Among 8 crystals of three elements, I looked for one with a mean nearest-neighbour distance of 2.828 Å, give or take 0.020 Å. Each candidate was calculated separately with PBEsol in GPAW.

Known mean atomic mass for all candidates:

```json
[
  {"candidate": "LuPdBi", "structure": "half-Heusler", "mean atomic mass (u)": 163.5},
  {"candidate": "CaAgP", "structure": "P-62m", "mean atomic mass (u)": 59.6},
  {"candidate": "Zr6FeTe2", "structure": "P-62m", "mean atomic mass (u)": 95.4},
  {"candidate": "InCuSn", "structure": "I4mm", "mean atomic mass (u)": 99.0},
  {"candidate": "Ge4SnPb3", "structure": "P-43m", "mean atomic mass (u)": 128.9},
  {"candidate": "CoNiSi2", "structure": "P4/mmm", "mean atomic mass (u)": 43.4},
  {"candidate": "GeSn6C", "structure": "Pm", "mean atomic mass (u)": 99.6},
  {"candidate": "LaNi2P2", "structure": "I4/mmm", "mean atomic mass (u)": 63.6}
]
```

Among crystals of three elements, the earlier data show mean atomic mass and mean nearest-neighbour distance mostly rising together: a higher mean atomic mass usually means a larger mean nearest-neighbour distance. The choice of candidates follows that.

CaAgP comes first, at 2.722 Å.

Since the result is below the target, I picked a crystal with a higher mean atomic mass, Zr6FeTe2 with 95.4 u, and got 2.778 Å.

A straight-line fit to the last two points suggests a mean atomic mass of about 127.4 u. That makes Ge4SnPb3 (128.9 u) the best remaining pick, and it comes out at 2.690 Å.

Ge4SnPb3 went in the opposite direction to what the mean atomic mass suggested, so the mean atomic mass is only a rough guide. Since the result is below the target, I picked a crystal with a higher mean atomic mass, LuPdBi with 163.5 u, and got 2.839 Å.

This one meets the target of 2.828 Å, so the search ends here after four runs.